Using PBEsol in VASP, we calculate the minimum direct gap of 11 crystals that contain barium one by one until a value of 2.092 eV, within 0.200 eV, is found.

The table below lists the known mean atomic mass of every candidate.

| candidate | mean atomic mass (u) |
|---|---|
| BaSrZrHfO6 (P4_2/mmc) | 59.1 |
| Ba2Zr2Ti3O12 (R-3) | 41.7 |
| BaAl2B2O7 (R32) | 27.1 |
| BaGaBO3F2 (P6_3/m) | 38.0 |
| Ba2SrF6 (P-3m1) | 52.9 |
| Ba4Y2ScAlSe10 (Cm) | 88.3 |
| Ba2CdHgO4 (Pmn2_1) | 81.5 |
| Ba2CuClO2 (R-3m) | 67.6 |
| BaSO4 (Cmcm) | 38.9 |
| Ba2GeO4 (Pnma) | 58.8 |
| BaZrSi2O7 (Imma) | 36.1 |

Earlier results for crystals that contain barium show a tendency for the minimum direct gap to be smaller when the mean atomic mass is higher. This is used to guide the selection. We start with BaSrZrHfO6, which gives 3.370 eV. Since the result is too high, the next candidate should have a higher mean atomic mass. We choose Ba2CuClO2, with 67.6 u, and obtain 2.290 eV. This crystal matches the target of 2.092 eV within the tolerance and is the one that was looked for.